The aim here is a lattice parameter b of 4.55 Å for ZrTi2Si2Ge (Cmmm), to within 0.02 Å, by adjusting the pressure. Each trial is a calculation with r2SCAN+rVV10 in VASP 6.6.1. The calculations can only be carried out at a fixed set of settings, namely 0, 5, 10 and 15 GPa.

We begin at 5 GPa, which gives 4.42 Å.

It is known that pressure usually shortens the lattice parameters. Because the result obtained so far is too low, the next run uses 0 GPa, and it yields 4.56 Å.

This is close enough to the target of 4.55 Å, so the search stops after two runs.

An interpolation between the runs suggests that the value would be exactly 4.55 Å at about 0.36 GPa.